Which of the crystals of three elements has the wanted minimum direct gap

Let us find, among 11 crystals of three elements, one whose minimum direct gap is 1.2 eV within 0.1 eV. We calculate the candidates one by one with LDA in GPAW. Before these calculations, the crystal structures had been relaxed with PBE. We already know the mean atomic mass of every candidate, as listed below.

| candidate | structure | mean atomic mass (u) |
|---|---|---|
| YAsO4 | I4_1/amd | 38 |
| Mg3Zn5O8 | Imm2 | 33 |
| ZnCd2Te3 | P3m1 | 112 |
| HfSiO4 | I4_1/amd | 45 |
| LuTaO4 | P-4m2 | 70 |
| Al4Sb3As | P-4m2 | 69 |
| CsAuI3 | I4/mmm | 142 |
| Cd2TeS | P-4m2 | 96 |
| AlH3S3 | P2_12_12_1 | 18 |
| ScGa5N6 | Cm | 40 |
| GaAlN2 | Pmn2_1 | 31 |

To choose the next candidate, we use a trend from earlier results for crystals of three elements: where the mean atomic mass is higher, the minimum direct gap is mostly smaller.

Our first calculation is for YAsO4, and it gives a minimum direct gap of 3.6 eV.

Since the result exceeds the target, the next candidate has a higher mean atomic mass. This is Cd2TeS (96 u), which gives 0.2 eV.

The last two results define a straight line that meets the target at a mean atomic mass of around 79 u. The nearest remaining crystal is LuTaO4 (70 u), which gives 2.6 eV.

At this point the exercise has a clear outcome. Following the rule, the wanted crystal should have a mean atomic mass from 70 u to 96 u, but no untried candidate lies in that interval. Of the crystals we did compute, Cd2TeS came nearest, with 0.2 eV. In all, the search took three runs.